The aim is to find the biaxial strain in the (100) plane at which MoSbP (Cmc2_1) has a density of 7.81 g/cm³, to within 0.02 g/cm³. Calculations were carried out with PBEsol in CP2K. Calculations are available only at -2.4, -1.6, -0.8 and 0 %.

The value obtained at 0 %, the starting point, is 7.68 g/cm³. The result up to this point is too low. Given that stretching a crystal usually lowers its density, the setting −0.8 % is taken next, and it gives 7.76 g/cm³. Fitting a straight line to the two most recent points suggests about −1.30 %. The closest setting that can be used is −1.6 %, where the result is 7.84 g/cm³. Between the adjacent settings −1.6 % and −0.8 %, the results bracket the target of 7.81 g/cm³, yet both lie outside the tolerance. The best available choice is therefore −1.6 %, which gives 7.84 g/cm³. By linear interpolation, the target corresponds to about −1.30 %.

The runs described above are listed below in the order in which they were carried out.

```
strain (%),density (g/cm³)
0,7.68
-0.8,7.76
-1.6,7.84
```